Using PBE in VASP, we search for the strain along [100] under uniaxial stress at which the volume per atom of Nb6C5 (C2/m) equals 12.319 Å³ to within 0.020 Å³. Here the choice is limited: a run can be performed at -2.4, -1.2, 0, +1.2 and +2.4 %, and at no other setting.

The search opens with a run at −1.2 %, which gives 12.162 Å³.

We know that stretching a crystal usually gives it more volume. With the current value too low, this points us toward +1.2 %, and the run there gives 12.319 Å³.

That falls within the tolerance, so no further runs are needed, and the search is complete after two runs.